# Matching a required mean nearest-neighbour distance within a set of crystals of space group I4mm that contain copper

Which of 11 crystals of space group I4mm that contain copper reaches a mean nearest-neighbour distance of 2.75 Å, within 0.01 Å, is settled by calculation. With PET-OMat-S in UPET, the candidates are treated one at a time.

The table below gives the mean atomic mass of each candidate, which is known beforehand.

| candidate | mean atomic mass (u) |
|---|---|
| SmCuBiO4 | 69.6 |
| Al6CuRuMo | 46.9 |
| AlCuSn | 69.7 |
| InCuSn | 99.0 |
| TiAlCu | 46.1 |
| Cu2AuPdSn2 | 111.3 |
| GaCuSn | 84.0 |
| BaGa3Cu | 82.0 |
| Al6CoCuMo | 42.3 |
| BaAl3Cu | 56.4 |
| TiCu2AgW | 93.3 |

The choice is guided by what earlier results show for crystals of space group I4mm that contain copper: a higher mean atomic mass usually comes with a larger mean nearest-neighbour distance.

The first candidate is Al6CoCuMo, whose mean nearest-neighbour distance comes out as 2.48 Å. Too low. Following the rule of thumb, we choose AlCuSn, whose mean atomic mass of 69.7 u is higher, and find 2.71 Å. The result lies below the target. We therefore turn to a crystal with a higher mean atomic mass, namely BaGa3Cu (82.0 u), and obtain 2.74 Å. Since the result is within the tolerance, the search has found its crystal.